Pressure and the band gap of SrSnO3 (cubic perovskite)

Calculations with MS2 in GPAW show at which pressure the band gap of SrSnO3 (cubic perovskite) comes to 2.2 eV, within 0.1 eV. Before these calculations, the structures were relaxed with a different method, r2SCAN. The available settings are 0, 2.5, 5 and 10 GPa. No others can be used.

The first run, at 0 GPa, gives 1.8 eV. The search started from an extreme setting. That run gave a value that was too low. All remaining settings therefore lie on one side. The next choice was 2.5 GPa, which gave 2.0 eV. The last two runs define a straight line. It meets the target near 5.0 GPa. The nearest setting we can use is 5 GPa, which gives 2.2 eV. This is within the tolerance, and the search ends.

The following table gives every run, in the order of calculation.

| pressure (GPa) | band gap (eV) |
|---|---|
| 0 | 1.8 |
| 2.5 | 2.0 |
| 5 | 2.2 |